We look for the biaxial strain in the (001) plane at which MgInNi2 (Heusler) has a strain normal to the plane of −2.27 %. A difference of 0.20 % is allowed. The runs use PBE in GPAW. The choice is limited to -1.5, -0.75, +0.75 and +1.5 %. A run at a setting in between is not possible.

The first run, at −1.5 %, gives 2.51 %. From physics we know that a crystal that is stretched in a plane usually gets thinner across it. The current value is too high, so we move to +0.75 %. The result is −1.18 %. A linear estimate puts the target at about +1.41 %. We choose the nearest setting, +1.5 %. The run gives −2.28 %. This is close enough to −2.27 %. The search ends after three runs.